Among 12 crystals of space group P3m1, a minimum direct gap of 1.63 eV (tolerance 0.20 eV) is sought. Each candidate is calculated in turn with AM05 using SIESTA. The table lists the volume per atom of every candidate, taken from earlier calculations.

```
candidate  volume per atom (Å³)
Ga3InAsP3                  22.4
NaBiTeSe                   36.5
Cd4Se3S                    27.8
YScGaN3                    11.7
Zn2NCl                     16.1
AlBN2                       8.2
InBN2                      10.5
Si3CO8                     15.5
SiGe2PbO8                  23.0
Zn4SiGeO8                  11.0
ScBN2                      10.0
AlGaSbAs                   26.1
```

Among crystals of space group P3m1, a larger volume per atom mostly goes with a smaller minimum direct gap, according to earlier results. The search uses this.

The search starts with Zn4SiGeO8, which gives 1.95 eV. To bring the value down, YScGaN3 is taken next, with a larger volume per atom of 11.7 Å³. It gives 1.73 eV. This is the crystal that was looked for, after two runs.